At what pressure does KMg4As2P (P4/mmm) reach a volume per atom of 24.28 Å³, within 0.20 Å³? Calculations with HSE06 in VASP 6.6.1 can answer that, as follows. Only the following settings can be run: 0, 1, 2, 3 and 4 GPa.

At 0 GPa the result is 24.79 Å³.

Here it helps to recall that pressure lowers the volume per atom. The value is currently too high, so the next run uses 1 GPa and gives 23.97 Å³.

Between the neighbouring settings 0 GPa and 1 GPa the result passes through 24.28 Å³, but neither run lands within tolerance, so no setting qualifies. The nearest is 1 GPa, giving 23.97 Å³. A linear estimate between the two places the target near 0.6 GPa.